# Target effective hole mass within crystals of space group Pm

Goal: find which of 11 crystals of space group Pm has an effective hole mass of 0.31 mₑ, within 0.06 mₑ. We calculate the effective hole mass one candidate at a time with PBEsol in VASP.

The table below gives the minimum direct gap of each candidate, taken from earlier calculations.

| candidate | minimum direct gap (eV) |
|---|---|
| MgCdSn2O4 | 1.040 |
| Mg2Zn3Cd3O8 | 0.500 |
| Al5InSb6 | 1.055 |
| Y3GaN4 | 1.150 |
| Si2Ge3SnN8 | 2.150 |
| Zn6Cd2TeSeS6 | 0.554 |
| Si5SnN8 | 3.104 |
| AlGa2InAs4 | 0.457 |
| MgZn5Se3S3 | 1.517 |
| TaNbP2O10 | 2.283 |
| Mg3CdTe2Se2 | 1.144 |

In earlier results for crystals of space group Pm, those with a larger minimum direct gap mostly showed a larger effective hole mass. So we lean on the minimum direct gap when choosing.

MgCdSn2O4 goes first and gives 1.67 mₑ. Since the value exceeds the target, the next candidate is AlGa2InAs4, whose minimum direct gap is smaller at 0.457 eV. Its result is 0.08 mₑ. A straight line through the last two results puts the target at a minimum direct gap of about 0.541 eV. Of those left, Zn6Cd2TeSeS6 (0.554 eV) is closest, and it gives 0.30 mₑ. That matches 0.31 mₑ within the tolerance, so this is our crystal.